Calculations with r2SCAN+rVV10 in VASP were used to find which of 11 crystals that contain titanium has a volume per atom of 10.3 Å³, within 0.5 Å³. We calculated one candidate at a time. The candidates and their known mean atomic mass are listed below.

```json
[
  {"candidate": "Zr3TiO8 (I-42m)", "mean atomic mass (u)": 37.5},
  {"candidate": "TiSnSeS3 (Pm)", "mean atomic mass (u)": 57.0},
  {"candidate": "TiSe2 (CdI2 type)", "mean atomic mass (u)": 68.6},
  {"candidate": "BaCaTi2O6 (P4mm)", "mean atomic mass (u)": 36.9},
  {"candidate": "TiO2 (Pbcn)", "mean atomic mass (u)": 26.6},
  {"candidate": "Mg2TiSiO6 (R3)", "mean atomic mass (u)": 22.1},
  {"candidate": "TiPtS4 (P2/m)", "mean atomic mass (u)": 61.9},
  {"candidate": "TiSn2Se2S4 (Cm)", "mean atomic mass (u)": 63.5},
  {"candidate": "TiMoTe2Se2 (P3m1)", "mean atomic mass (u)": 92.8},
  {"candidate": "TiO (Pm-3m)", "mean atomic mass (u)": 31.9},
  {"candidate": "Zr2Ti4NbN7 (R-3m)", "mean atomic mass (u)": 40.3}
]
```

For crystals that contain titanium, earlier results indicate that the volume per atom is mostly larger where the mean atomic mass is higher. The choice of candidates follows this trend. Mg2TiSiO6 was calculated first and gave a volume per atom of 9.4 Å³. With the result below the target, we turned to TiO2, whose mean atomic mass of 26.6 u is higher. It yielded 10.2 Å³. It is therefore the crystal that was looked for. The search required two runs.